We look for the share of In replaced by Y that brings the density of AlGa3In4N8 (Pm) to 5.4 g/cm³ within 0.1 g/cm³, using PET-MAD-S 1.6+D3(BJ) in UPET 0.3.1. Runs are possible at 0, 25, 50, 75 and 100 %, and at no other setting.

We start at 50 % and obtain 5.7 g/cm³. This exceeds the target, and one point cannot tell the direction. A second run at 0 % gives 6.4 g/cm³.

The last two runs, joined by a straight line, reach the target near 71 %. The run at 75 %, the nearest setting, returns 5.4 g/cm³. The result meets the target 5.4 g/cm³ within the tolerance, and we stop here after three runs.